**Finding the strain along [0001] under uniaxial stress that gives Ge3N4 (P6_3/m) the minimum direct gap we want**

You wanted to know at which strain along [0001] under uniaxial stress Ge3N4 (P6_3/m) has a minimum direct gap of 1.808 eV, to within 0.004 eV. I ran PBE in VASP at several settings to find out. Runs are possible at -1.6, -0.8, 0, +0.8 and +1.6 % and at no setting in between.

The first run, at 0 %, gave 1.865 eV.

Too high, but with only one run I couldn't tell which way to move. A second run at +1.6 % gave 1.808 eV. This lands close enough to the target of 1.808 eV, and the search ended after two runs.